A series of PBEsol calculations with VASP 6.6.1 was used to identify the strain along [0001] under uniaxial stress at which the band gap of Li8PbO6 (R-3) comes to 2.60 eV, within 0.01 eV. Calculations are available only at the following settings: -1.6, -0.8, 0, +0.8 and +1.6 %.

The search started at 0 % with a result of 2.54 eV. As the result lies below the target and a single run does not indicate which way to proceed, we tried −1.6 %, which gives 2.65 eV. From a linear estimate based on the last two runs, the target should be reached near −0.87 %. The run at −0.8 %, the nearest available setting, gives 2.60 eV. The result is within the tolerance, so no further runs were required.